### Screening crystals that contain germanium for a specified density

Exercise: which of 9 crystals that contain germanium has a density of 3.155 g/cm³, within 0.300 g/cm³? The density is calculated with MACE-MPA-0 in MACE 0.3.16, one candidate at a time. The table below lists the mean atomic mass of each candidate, known in advance.

| candidate | structure | mean atomic mass (u) |
|---|---|---|
| GeSnPb6C6 | R3m | 107.6 |
| CaGe2 | P6_3mc | 61.8 |
| GeCO4 | P1 | 24.8 |
| Ni3IrGe4 | P2_1/m | 82.4 |
| Si10GeSn | Pm | 39.3 |
| VW2Ge6 | C2/m | 94.9 |
| GeO2 | Pa-3 | 34.9 |
| ZrGeO4 | I-4m2 | 38.0 |
| PdPtGe2 | Pmc2_1 | 111.7 |

Use the trend found earlier for crystals that contain germanium: a higher mean atomic mass mostly means a higher density.

1. The first candidate is CaGe2, with a density of 4.327 g/cm³.
2. Too high, so the next pick has a lower mean atomic mass: Si10GeSn, 39.3 u, giving 2.997 g/cm³.

This is the one looked for. It agrees with 3.155 g/cm³ within the tolerance.